For MgZn2SeS2 (P3m1), the biaxial strain in the (0001) plane yielding a density of 3.913 g/cm³ to within 0.005 g/cm³ is sought. PBEsol calculations with VASP 6.6.1 are used for this purpose. No settings other than -1, -0.5, 0, +0.5 and +1 % were available for the calculations.

At 0 %, a value of 3.859 g/cm³ is obtained. Because stretching a crystal usually lowers its density and the current value was too low, -0.5 % was chosen for the next run, giving 3.884 g/cm³.

The target is estimated at roughly -1.08 % by a straight line through the last two points. The calculation is performed at the nearest available setting, -1 %, giving 3.910 g/cm³. With this value, the target of 3.913 g/cm³ is reached within the tolerance after three runs, and the search was stopped.